## Finding the biaxial strain in its plane that gives Hf6TeSeS10 (single layer) a chosen electron affinity

My aim was to find the biaxial strain in its plane for which the electron affinity of Hf6TeSeS10 (single layer) comes to 4.97 eV with an accuracy of 0.01 eV. I did this with PBE in GPAW 26.7.0. The settings available to me were 0, +1, +2 and +3 %, and no others.

My first run, at +2 %, gave 4.94 eV. With the value too low and only one point so far, I needed a second run to see the trend. At +3 % I got 4.91 eV.

A linear estimate from the last two runs put the target at about +1.0 %. I could not use that value exactly, so I ran +1 % instead and obtained 4.97 eV. That is close enough to the target of 4.97 eV, and the search ended after three runs.